Question: for which pressure is the volume per atom of TiTaNb2N4 (P4/mmm) equal to 10.525 Å³, within 0.010 Å³? I settle it with calculations at the optB86b-vdW level in VASP 6.6.1. Runs are only possible at 0, 1.5, 3, 4.5 and 6 GPa.

Starting at 0 GPa, I get 10.548 Å³. So far the value is too high. From physics, pressure lowers the volume per atom. I therefore continue with 1.5 GPa, and the result is 10.499 Å³. Since 0 GPa and 1.5 GPa are adjacent settings whose results straddle the target of 10.525 Å³, and both fall outside the tolerance, no setting succeeds. I report 0 GPa as the closest, with 10.548 Å³, and an interpolated estimate of about 0.7 GPa.